### Which of the crystals that contain indium meets the longitudinal speed of sound requirement

We look for a crystal with a longitudinal speed of sound of 6.29 km/s, within 0.10 km/s, among 13 crystals that contain indium. Candidates are calculated one at a time with SevenNet-0, using SevenNet 0.13.0. The known mean atomic mass of all candidates is listed below.

| candidate | structure | mean atomic mass (u) |
|---|---|---|
| InBN2 | P-4m2 | 38.41 |
| In3Sb2P | I-4m2 | 103.16 |
| GaInAsN | I2_12_12_1 | 68.37 |
| Al3In5O12 | P1 | 42.35 |
| BaInH3 | cubic perovskite | 51.03 |
| TaInSi2O8 | I-4m2 | 39.99 |
| In4Sb2AsP | Pc | 101.09 |
| ScInO3 | C2/m | 41.55 |
| Al2In4SbAs4P | P1 | 80.47 |
| AlInCdO4 | R3m | 45.46 |
| Cs3RbLi2In2Cl12 | R3m | 57.66 |
| AlIn3O6 | R32 | 46.74 |
| AlInP2 | P-4m2 | 50.94 |

Earlier results for crystals that contain indium show that those with a higher mean atomic mass mostly have a lower longitudinal speed of sound. This guides the choice of candidates. The first candidate is ScInO3, and its longitudinal speed of sound comes out at 5.75 km/s. The result is below the target. We therefore move to a crystal with a lower mean atomic mass, namely InBN2 (38.41 u), which gives 6.35 km/s. The result lies within the tolerance, which makes this the crystal the search set out to find.